Crystals of two elements screened for a target Young's modulus

Target: Young's modulus of 104 GPa, within 4 GPa, among 10 crystals of two elements. Method MACE-MPA-0, program MACE, one candidate per run.

For reference, the volume per atom of each candidate, known from previous calculations, is tabulated here.

| candidate | structure | volume per atom (Å³) |
|---|---|---|
| MgAl7 | P-6m2 | 17.18 |
| InSe | Pnnm | 28.76 |
| Zr3C | P6_322 | 18.84 |
| MgSe | zinc blende | 27.09 |
| Nb15Sn | Pm-3m | 18.36 |
| SiGe | P-6m2 | 21.84 |
| TiNi | CsCl type | 13.73 |
| MnW | CsCl type | 13.29 |
| V6Mo | R-3 | 13.70 |
| FeCo3 | C2/m | 11.21 |

The selection was guided by earlier results for crystals of two elements, according to which those with a larger volume per atom mostly have a lower Young's modulus.

Starting with TiNi, a Young's modulus of 61 GPa is obtained.

Below target, hence a candidate with a smaller volume per atom: FeCo3 (volume per atom 11.21 Å³) gives 153 GPa.

By the linear estimate, the volume per atom should be about 12.55 Å³. Nearest among the remaining crystals: MnW, 13.29 Å³, giving 199 GPa.

Departure from the rule of thumb at MnW: the result moved away from the target. More than the volume per atom is involved. The search is continued. To bring the value down, V6Mo is calculated (volume per atom 13.70 Å³, larger): 106 GPa.

This result meets the target of 104 GPa, so the crystal sought has been found, after four runs.